Calculations with the unnamed code at the HSE06 level are employed to determine the share of Co replaced by Rh at which the mean nearest-neighbour distance of Al2CoRu (P4/mmm) equals 2.5133 Å within 0.0020 Å. It should be kept in mind that the available settings are limited to 0, 33.3, 66.7 and 100 %.

Starting at 66.7 %, one obtains 2.5337 Å. The result exceeds the target, but one run alone does not reveal which way to move, so a further calculation at 0 % follows and gives 2.5071 Å. With the target enclosed by the values at 0 % and 66.7 %, a run at the intermediate setting 33.3 % follows, giving 2.5136 Å. The result is therefore close enough to the target, and the search concluded after three runs. Interpolated between the runs, the setting for a value of precisely 2.5133 Å is about 31.8 %.